At what share of Sb replaced by As is the mean nearest-neighbour distance of InSb (zinc blende) equal to 2.78 Å, within 0.02 Å? r2SCAN calculations in VASP give the answer. The available settings are 0, 25, 50, 75 and 100 %, and no others can be run.

The search starts at 75 %, with a result of 2.68 Å. That is too low, and one run does not show which way to go. A second run at 25 % gives 2.75 Å. A straight line through the last two runs reaches the target at about 4 %. The nearest available setting is 0 %, which gives 2.84 Å. The search ends without a match. The target of 2.78 Å falls between the results for 0 % and 25 %, which are adjacent settings, and both miss the tolerance. 25 % comes closest at 2.75 Å. Linear interpolation puts the target near 17 %.